The task is to pick out, from 11 point defects in crystals that contain gallium, one with a maximum gap near the Fermi level of 0.257 eV within 0.060 eV. The candidates are calculated singly with PBEsol in Quantum ESPRESSO 7.5. We already have the distance to the site's neighbours for all candidates from earlier work, as follows.

```
candidate  crystal structure                                                                defect  mean distance to neighbours (Å)
Al2GaN3               I4/mmm                                             S-doped, cell of 30 atoms                           2.2718
GaN                 wurtzite  C-doped, −0.75% biaxial strain in the (0001) plane, cell of 36 atoms                           1.9444
Ga2In5P7                Imm2                                            Pb-doped, cell of 28 atoms                           2.6886
ScGaN2                  R-3m                                             Y-doped, cell of 28 atoms                           2.2896
Ga4As3P                   Cm                                                                25% Si                           2.3918
GaIn3O6                   R3                                            Pb-doped, cell of 40 atoms                           2.3002
AlGaIn2N4                I-4                                            Hg-doped, cell of 32 atoms                           2.2276
Ga3AlN4                   Pm                                            Cd-doped, cell of 32 atoms                           2.1732
AlGa2N3                 Immm                                                               6.67% C                           2.0886
Ga6AsP5                 P3m1                                            Ge-doped, cell of 36 atoms                           2.4023
GaP                    I-4m2                     6.25% Zn, +1.5% biaxial strain in the (001) plane                           2.3460
```

In earlier results for point defects in crystals that contain gallium, those with a larger distance to the site's neighbours have tended to show a smaller maximum gap near the Fermi level, and we use that to choose the next candidate.

Our first calculation, for Pb-doped GaIn3O6, gives 0.806 eV.

That is too high, so we moved to a crystal with a larger distance to the site's neighbours: Ge-doped Ga6AsP5, at 2.4023 Å. It gives 0.947 eV.

For Ge-doped Ga6AsP5 the result moved away from the target, which shows that the distance to the site's neighbours alone does not settle it. The search continues. To bring the value down to the target, we chose a crystal with a larger distance to the site's neighbours, namely Pb-doped Ga2In5P7 at 2.6886 Å. The result is 0.297 eV.

So this is the crystal we were looking for, and the search ends after three runs.